**Biaxial strain in the (11-20) plane required for a target volume per atom in ZrWC (P3m1)**

Target: a volume per atom of 14.314 Å³ for ZrWC (P3m1), within 0.020 Å³. Variable: biaxial strain in the (11-20) plane. Method: PBE in GPAW. The available settings are limited to -2.25, -1.5, -0.75 and 0 %.

The first run, at -1.5 %, gives 14.175 Å³.

Current result: too low. Because stretching a crystal usually gives it more volume, the search moves to 0 %. Result: 14.446 Å³.

By a linear estimate the target lies at about -0.73 %. The next run is at the nearest available setting, -0.75 %: 14.310 Å³.

The run at -0.75 % meets the target of 14.314 Å³ with 14.310 Å³, after three runs.